For LiNbO3 (R-3), the pressure is sought at which its maximum zone-centre phonon frequency without LO shift comes to 785 cm⁻¹, within 1 cm⁻¹, by means of PET-OMAD-S calculations performed with UPET 0.3.1. Calculations are available only at 0, 4, 8 and 12 GPa, so the answer can be given only in terms of these settings.

The search begins at 0 GPa, where the calculation yields 756 cm⁻¹.
With the first run at one end of the range producing a value that was too low, only settings lying on one side were left to examine. Of these, 8 GPa came next, and the result was 778 cm⁻¹.
Drawing a straight line through the two most recent runs places the target at roughly 10.5 GPa, so the next run is made at the nearest available setting, 12 GPa, and gives 785 cm⁻¹.
This meets the target: at 12 GPa the value is 785 cm⁻¹, reached after three runs in total.